Which pressure brings the lattice parameter a of ZrHfO4 (Pc) to 4.969 Å? We accept anything within 0.010 Å. To find out, we run PBE in CP2K. The catch is that runs exist for 0, 4, 8, 12 and 16 GPa and for nothing in between.

The first run is at 0 GPa. It gives 5.165 Å. The value came out too high. What we know is that pressure usually shortens the lattice parameters. So 8 GPa is the sensible next step. It gives 5.057 Å. From a straight line through the last two runs, the target sits at roughly 14.5 GPa. Running at 16 GPa, the closest option, gives 4.967 Å. This meets the target 4.969 Å within the tolerance. No more runs are needed.

All the runs are collected in the table that follows. The order is the order in which they were made.

| pressure (GPa) | a (Å) |
|---|---|
| 0 | 5.165 |
| 8 | 5.057 |
| 16 | 4.967 |